At what biaxial strain in the (0001) plane does the band gap of SiC (P-6m2) come to 1.65 eV, within 0.01 eV? This is answered by calculations with rev-vdW-DF2, carried out in VASP 6.6.1. Within this data set, results can only be looked up at -1.5, -1, -0.5 and 0 %.

A first run is made at -1.5 %. It gives 1.76 eV. The first run used a setting at one end of the available range, and its value came out too high. Only settings on one side of it remain, so the next run uses -0.5 %. It gives 1.65 eV. This meets the target of 1.65 eV within the tolerance. The search took two runs in total.